## Tuning the mean nearest-neighbour distance of K2ZrWO6 (P4/mmm) by pressure

Runs with PBE in SIESTA 5.4.2 determine at which pressure the mean nearest-neighbour distance of K2ZrWO6 (P4/mmm) comes to 2.139 Å, within 0.002 Å. No settings other than 0, 3, 6, 9 and 12 GPa are available for runs.

Starting at 0 GPa gives 2.152 Å.

So far the result is too high, and because pressure usually brings the atoms closer together, the search moves to 3 GPa: 2.140 Å. This is within the tolerance. The search is complete after two runs.